The question is which isotropic strain brings the pressure of Ir (fcc) to 29.0 GPa, within 3.0 GPa. Runs with PBEsol in the unnamed plane-wave code are used to find it. Only the settings -3, -2.5, -2, -1.5, -1, -0.5, +0.5, +1, +1.5, +2, +2.5 and +3 % are accessible in the calculations.

At +1.5 %, the result is -15.4 GPa. The value obtained so far was too low. It is known that compressing the lattice raises the pressure. The next run therefore used -0.5 %, on the side this points to. It gave 6.0 GPa. A straight line through the last two runs reaches the target at about -2.65 %. The nearest available setting is -2.5 %, which gives 35.4 GPa. A linear estimate from the last two results points to about -2.06 %. The run at -2 %, the closest available setting, gives 27.2 GPa. This result lies within the tolerance, so the search ends here.